This section determines the biaxial strain in the (100) plane required for SnO2 (rutile) to reach a band gap of 3.430 eV within 0.020 eV. All runs were performed in GPAW at the GLLB-SC level. All structures were relaxed beforehand with HSE06, and these geometries were kept for the present calculations. Of all conceivable settings, runs are possible only at -2.25, -1.5, -0.75 and 0 %.

The search was started at 0 %, where a value of 3.223 eV was obtained. A value that was too low was obtained with the first run, which used an extreme setting. Settings on one side only are left to be tried. -1.5 % was run next and yielded 3.439 eV. This is within the tolerance of the target, and the search was ended after two runs. Interpolation between the runs indicates that exactly 3.430 eV would be reached at about -1.438 %.